# Finding the pressure that gives As2Se3 (C2/m) a chosen band gap

At which pressure does the band gap of As2Se3 (C2/m) reach 1.160 eV, to within 0.020 eV? We answer this with B3LYP calculations in VASP. The structures used here come from an earlier relaxation with HSE06+D3. Keep in mind that runs can be done only at 0, 1.5, 3 and 4.5 GPa.

We start at 0 GPa and obtain 1.497 eV.

Since the first run already used a setting at the edge of the range and gave too high a value, only one direction is left. The run with 1.5 GPa gives 1.419 eV.

The step helped but did not go far enough. At 3 GPa, further along, the result is 1.331 eV.

That moved toward the target but not far enough. The next run, at 4.5 GPa, gives 1.154 eV.

This meets the target of 1.160 eV within the tolerance, so no further runs are needed. In total the search took four runs.

The runs described above are listed here in the sequence in which they were done.

```
pressure (GPa)  band gap (eV)
0                       1.497
1.5                     1.419
3                       1.331
4.5                     1.154
```